Finding the biaxial strain in the (010) plane that gives MgPdF4 (Cmmm) the wanted mean nearest-neighbour distance

To find the biaxial strain in the (010) plane that brings the mean nearest-neighbour distance of MgPdF4 (Cmmm) to 1.9772 Å, within a tolerance of 0.0003 Å, a sequence of PET-MAD-S 1.6 calculations was run with UPET. It should be kept in mind that the available settings are limited to -1, 0, +1 and +2 %.

Starting at 0 %, one obtains 1.9823 Å.

Being too high, the value calls for a second run to find the direction, and at +1 % this yields 1.9773 Å. The result is therefore close enough to the target, and the search concluded after two runs.